The target is a lattice parameter c of 17.7508 Å for CoPdO2 (R-3m), with a tolerance of 0.0080 Å. The setting varied is the pressure. Each run uses PBE in VASP 6.6.1. Only the settings 0, 3, 6 and 12 GPa were available for the runs.

Run one is at 0 GPa, with a result of 17.8326 Å.

The value obtained so far is too high. Since pressure usually shortens the lattice parameters, the search moves to 6 GPa. This run gives 17.7464 Å.

The result is within the tolerance. No further runs are needed.